We look among 11 magnesium-doped crystals for a substitution energy of -1.11 eV within 0.20 eV, calculating one candidate after another with rVV10 in the unnamed code. The table lists the distance to the site's neighbours of every candidate, as known from earlier calculations.

| candidate | crystal structure | defect | mean distance to neighbours (Å) |
|---|---|---|---|
| SbAsSe3 | Pnma | Mg-doped, cell of 40 atoms | 2.745 |
| ScGeSbTe4 | R3m | Mg-doped, cell of 28 atoms | 3.048 |
| Bi4Sb2Te8S | C2/m | Mg-doped, cell of 30 atoms | 2.955 |
| WS2 | P6_3/mmc | Mg-doped, cell of 24 atoms | 2.509 |
| NiSi2 | fluorite | Mg-doped, cell of 48 atoms | 2.576 |
| HfS2 | CdI2 type | Mg-doped, cell of 27 atoms | 2.606 |
| GeSb4Te7 | P-3m1 | Mg-doped, cell of 48 atoms | 3.042 |
| TiSe2 | CdI2 type | Mg-doped, cell of 27 atoms | 2.690 |
| TaMnTe2Se2 | P-6m2 | Mg-doped, cell of 24 atoms | 2.861 |
| MoSe2 | P6_3/mmc | Mg-doped, cell of 24 atoms | 2.643 |
| ScVBr6 | P-31m | Mg-doped, cell of 48 atoms | 2.674 |

In earlier results for magnesium-doped crystals, distances to the site's neighbours and substitution energies mostly move in opposite directions, a larger distance to the site's neighbours going with a lower substitution energy. This guides the choice.

1. Start with Mg-doped MoSe2: 2.52 eV.
2. To come down, the search turns to a larger distance to the site's neighbours: Mg-doped Bi4Sb2Te8S (distance to the site's neighbours 2.955 Å) yields -0.89 eV.
3. Too high. Next is Mg-doped GeSb4Te7, whose distance to the site's neighbours is larger (3.042 Å). Result: -1.10 eV.

The result meets -1.11 eV within the tolerance, and this crystal is the one looked for.